The task is to find the pressure at which YTaO4 (P2/c) has a mean nearest-neighbour distance of 1.9926 Å, within 0.0007 Å, using SevenNet-l3i5 in SevenNet 0.13.0. Calculations are available only at the following settings: 0, 2.5, 5 and 7.5 GPa.

A first run is made at 5 GPa. It gives 1.9829 Å. The value so far is too low. Since pressure usually brings the atoms closer together, the next run uses 2.5 GPa, which gives 1.9878 Å.

A straight line through the two latest runs gives about 0.1 GPa. Rounded to the nearest setting, 0 GPa, the run yields 1.9929 Å. The result meets the target of 1.9926 Å within the tolerance, so no further run is needed. The search took three runs.